Setting the volume per atom of GaAlSb2 (P3m1) by varying the biaxial strain in the (11-20) plane

The aim of this part is to find the biaxial strain in the (11-20) plane at which the volume per atom of GaAlSb2 (P3m1) reaches 29.464 Å³, to within 0.080 Å³, using PBE calculations in VASP. Only the settings -4.5, -3, -1.5 and 0 % were available for the runs.

I started with a run at 0 %, which gives 30.116 Å³.

Physics gives a clear hint here: stretching a crystal usually gives it more volume. With the value too high, the next setting to try was -1.5 %, and it produced 29.503 Å³.

That is within the tolerance, so this run concluded the search.